We searched 10 sheets that contain molybdenum for a minimum direct gap of 1.15 eV within 0.06 eV, calculating one candidate at a time with vdW-DF-C09 in SIESTA 5.4.2. The table lists the mean nearest-neighbour distance of each candidate, taken from earlier calculations.

<table>
<tr><th>candidate</th><th>form</th><th>mean nearest-neighbour distance (Å)</th></tr>
<tr><td>MoO3</td><td>2 layers</td><td>1.7788</td></tr>
<tr><td>MoTe2</td><td>3 layers</td><td>2.7407</td></tr>
<tr><td>WMoSe4</td><td>single layer</td><td>2.5496</td></tr>
<tr><td>WMoTe2S2</td><td>single layer</td><td>2.5267</td></tr>
<tr><td>ZnMoO4</td><td>2 layers</td><td>1.8474</td></tr>
<tr><td>MoSe2</td><td>3 layers</td><td>2.5471</td></tr>
<tr><td>Mo2Te3Se</td><td>single layer</td><td>2.6465</td></tr>
<tr><td>MoSeS</td><td>turned 180°, S over a hollow</td><td>2.4582</td></tr>
<tr><td>WMoO6</td><td>2 layers</td><td>1.7903</td></tr>
<tr><td>MoSnO5</td><td>single layer</td><td>1.8841</td></tr>
</table>

Earlier results for sheets that contain molybdenum show that those with a larger mean nearest-neighbour distance mostly have a smaller minimum direct gap, which guides the choice. Starting with ZnMoO4, the minimum direct gap comes out as 2.66 eV. Too high. Next is MoTe2, with the larger mean nearest-neighbour distance of 2.7407 Å, giving 1.05 eV. By a straight line through the last two results, the target lies at a mean nearest-neighbour distance of about 2.6852 Å. The closest remaining crystal, Mo2Te3Se (2.6465 Å), gives 1.18 eV. The target, 1.15 eV, is met within tolerance, so the search ends with this crystal after three runs.